PET-MAD-S 1.6 calculations in UPET, one candidate at a time, seek a bulk modulus of 48.8 GPa (within 4.0 GPa) among 11 crystals of space group Imm2. The table lists the volume per atom of each candidate, as obtained in earlier calculations.

```
candidate,volume per atom (Å³)
ZrHfNbN3,11.559
TaNbSb2,21.392
V2SeS,14.406
GeSn5C4,17.876
In3SbAsP,29.499
Al2Ga2InAs5,23.923
Au2SnSe3,26.951
ZnCd4Te5,33.754
BaZn2Si2,20.393
In5Sb3P2,30.893
Mg3Se2S,25.097
```

The choice is guided by earlier results for crystals of space group Imm2: where the volume per atom is larger, the bulk modulus is mostly lower.

First candidate: V2SeS, giving 146.8 GPa. Too high. Next is Mg3Se2S, whose volume per atom is larger at 25.097 Å³, giving 50.4 GPa. The result is within the tolerance, and this crystal is the one sought.